### Screening crystals that contain silver for a target bulk modulus

Question: which of 13 crystals that contain silver has a bulk modulus of 149.76 GPa, within 5.00 GPa? The bulk modulus is calculated for one candidate at a time with PET-OMAD-S in UPET. Earlier calculations give the following formation energy for the candidates.

| candidate | structure | formation energy (eV/atom) |
|---|---|---|
| TiInAg2 | Heusler | -0.041 |
| Ta2Ag | Fmmm | 0.152 |
| Zr4Ag4Si3Ge5 | I4mm | -0.466 |
| InAg3 | Cu3Au type | -0.051 |
| CuAg3Br4 | Pm-3m | -0.286 |
| CuAg2Pb | Pmn2_1 | 0.154 |
| Ti2CuAg | P4mm | -0.104 |
| Cu2AgPd | P4/mmm | -0.031 |
| MgScAg2 | Heusler | -0.295 |
| Cs2YAgI6 | P4/mmm | -1.333 |
| Cu3AgRu4 | R-3m | 0.393 |
| Na4Ag4TeSe2S | I4mm | -0.559 |
| KNaAg4S3 | Cm | -0.452 |

Among crystals that contain silver, those with a higher formation energy have mostly had a higher bulk modulus in earlier results. The choice follows this trend.

Run 1: Ta2Ag. Result 165.65 GPa. Since the value is above the target, Cu2AgPd follows, with its lower formation energy of -0.031 eV/atom. It gives 149.41 GPa. That matches the target within tolerance. The search ends with this crystal.